# Determination of the biaxial strain in the (001) plane that sets the volume per atom of SiGeSn2 (P-4m2)

Question: at which biaxial strain in the (001) plane does the volume per atom of SiGeSn2 (P-4m2) reach 28.54 Å³, within 0.05 Å³? Calculations with PBEsol in Quantum ESPRESSO are used to answer it. The settings at which a run can be performed are 0, +1.2, +2.4 and +3.6 %, and no intermediate values are available.

A first calculation at +1.2 % gives 28.16 Å³. +3.6 % is chosen next because the value so far is too low and stretching a crystal usually gives it more volume. It gives 28.85 Å³. The last two runs define a straight line that meets the target at about +2.5 %. At +2.4 %, the nearest setting available, the result is 28.51 Å³. With this result inside the tolerance of the target, the search is complete.